This search covers 12 crystals of space group P2_13. The goal is a maximum zone-centre phonon frequency without LO shift of 395 cm⁻¹, within 10 cm⁻¹. Each candidate is calculated in turn with PET-MAD-S 1.6 in UPET.

Each candidate has a known bulk modulus from previous calculations. The table shows these values.

| candidate | bulk modulus (GPa) |
|---|---|
| OsPb | 132 |
| BaPtPb | 45 |
| AlRu | 186 |
| IrSi | 213 |
| CoSi | 213 |
| RuGe | 151 |
| BaPtSn | 59 |
| PtSbAs | 112 |
| FeSi | 216 |
| NiSi | 164 |
| PdSi | 148 |
| RuSi | 162 |

The choice of candidate relies on earlier results for crystals of space group P2_13. In those results, the maximum zone-centre phonon frequency without LO shift is mostly higher where the bulk modulus is higher.

1. First, FeSi is calculated. It gives 468 cm⁻¹.
2. The last result is too high. A lower bulk modulus should help, so AlRu (186 GPa) is calculated. It gives 399 cm⁻¹.

The result is within the tolerance of the target. This crystal is the answer, found after two runs.